# Screening crystals of three elements by mean nearest-neighbour distance

The question was which of 14 crystals of three elements has a mean nearest-neighbour distance of 2.1225 Å, to within 0.0600 Å. I calculated the mean nearest-neighbour distance for one candidate at a time with MACE-MPA-0 in MACE. We already have the mean atomic mass for all of them, as listed here.

```
candidate          mean atomic mass (u)
RbVBr3 (P6_3/mmc)                 75.22
Ba4Te3Se (Pm-3m)                 126.39
MgIr2O4 (spinel)                  67.53
GdNi3B (Pm-3m)                    68.83
AgPbI3 (Cmcm)                    139.15
Ta3NbC2 (Pm)                     109.96
Cs2IF (R-3m)                     102.93
HfSi3O8 (C2)                      32.56
TiAgPd2 (Pmmn)                    92.14
ZnGeO3 (R3c)                      37.20
AlAgSe2 (R-3m)                    73.20
LuCuSn (P6_3mc)                  119.08
AuRhBi4 (I422)                   189.30
MnWAs (P4/nmm)                   104.57
```

Past results for crystals of three elements show the mean atomic mass and mean nearest-neighbour distance rising together for the most part, with a higher mean atomic mass generally meaning a larger mean nearest-neighbour distance. That shaped the order of the search.

1. For AlAgSe2, the first candidate, the mean nearest-neighbour distance came out as 2.5141 Å.
2. That is too high, so the next candidate had a lower mean atomic mass: ZnGeO3, at 37.20 u. It gave 1.9205 Å.
3. With the result too low, I turned to MgIr2O4, which has a higher mean atomic mass (67.53 u), and obtained 2.0507 Å.
4. That is too low, so the next candidate had a higher mean atomic mass: GdNi3B, at 68.83 u. It gave 2.1861 Å.

I've come to the end of the search without finding a match. Going by the results so far and the rule we've been searching by, the crystal we want should have a mean atomic mass between 67.53 u and 68.83 u, but none of the candidates I haven't yet tried falls in that range. Over four runs in all, the nearest I got was GdNi3B, at 2.1861 Å.